Adjustment of biaxial strain in the (10-10) plane to reach a set mean nearest-neighbour distance for AuSn (NiAs type)

Calculations with PET-OMat-S in UPET were used to find at which biaxial strain in the (10-10) plane the mean nearest-neighbour distance of AuSn (NiAs type) came to 2.901 Å, within 0.002 Å. The available settings were limited to 0, +1, +2 and +3 %, and no runs were made at other values.

The first run, at 0 %, gave 2.859 Å. The result up to this point was too low. Because stretching a crystal usually moves its atoms apart, the setting was changed to +1 %. This gave 2.871 Å.

From the last two runs, a linear estimate placed the target at roughly +3.5 %. The nearest setting available was +3 %, which gave 2.901 Å. The target of 2.901 Å was thereby met within the tolerance, and the search ended after three runs.